### Selection by band gap among crystals of four elements

Among 13 crystals of four elements, one with a band gap of 1.7 eV, within 0.1 eV, is sought. The band gap is calculated for one candidate at a time at the RPBE level with GPAW 26.7.0. The crystal structures had been relaxed beforehand with PBEsol.

Known values of the mean atomic mass are given for all candidates in the following table.

| candidate | structure | mean atomic mass (u) |
|---|---|---|
| AlInAsP | Pmm2 | 61.9 |
| ScAlInN3 | P2_1 | 38.1 |
| TaIr2MoSi2 | Pmc2_1 | 119.6 |
| LuYSi2O7 | C2 | 39.3 |
| AlGaIn2Se6 | Cm | 80.0 |
| ZrHfGeO6 | P3m1 | 48.7 |
| Ca2TiPbO6 | I4/m | 43.1 |
| AlGa5In2P8 | P3m1 | 53.3 |
| NbIr2MoSi2 | Pmc2_1 | 104.9 |
| SiGeSnN4 | I2_12_12_1 | 39.4 |
| Nb8Ni2SiSn | P422 | 84.0 |
| CoCuAgBi | P3m1 | 109.8 |
| Mg2ZnCdO4 | P3m1 | 36.3 |

For crystals of four elements, it is known from earlier results that the band gap is mostly smaller where the mean atomic mass is higher. This relation is applied when candidates are chosen. AlGaIn2Se6 is calculated first and gives 0.7 eV. A lower mean atomic mass is sought next because the value is too low, and AlInAsP, with a mean atomic mass of 61.9 u, gives 1.2 eV. From a straight line through the two most recent results, a mean atomic mass of about 43.8 u is expected to meet the target. Ca2TiPbO6 (43.1 u) comes closest among those left and gives 1.7 eV. With this value, the target of 1.7 eV is reached, and this crystal was taken as the answer after three runs.